### Which of the crystals that contain cadmium has the minimum direct gap we want?

Which of these 9 crystals that contain cadmium has a minimum direct gap of 1.42 eV, within 0.20 eV? We calculate the minimum direct gap for one candidate at a time, using PBEsol in Quantum ESPRESSO. From earlier calculations we already know the volume per atom of each candidate. Here they are:

```
candidate,volume per atom (Å³)
CsCdN3O6 (R3),14.6
CdSnPbS3 (P3m1),22.9
RbCdF3 (cubic perovskite),17.3
LiCdP (half-Heusler),18.4
ZnCdSi2O6 (R3),9.8
Cd4TeSe2S (Cm),28.7
MgZnCdS3 (P3m1),22.1
Be4CdS5 (R3m),16.0
CdSO4 (I-4),17.7
```

Earlier results for crystals that contain cadmium show that those with a larger volume per atom mostly have a smaller minimum direct gap. We use this to guide our choice.

For CdSO4, the first one we try, the minimum direct gap is 4.11 eV.

To bring the value down, we go to a crystal with a larger volume per atom: Cd4TeSe2S, at 28.7 Å³. This gives 0.34 eV.

To bring the value up, we go to a crystal with a smaller volume per atom: CdSnPbS3, at 22.9 Å³. This gives 0.36 eV.

Since the result is too low, the next candidate should have a smaller volume per atom. We take LiCdP (18.4 Å³) and get 0.61 eV.

This search ends without finding the crystal we wanted. According to the results so far and the rule we used to choose candidates, its volume per atom should lie between 17.7 Å³ and 18.4 Å³. None of the untried candidates has a volume per atom in that range. Over all four runs, the closest result was the one for LiCdP, at 0.61 eV.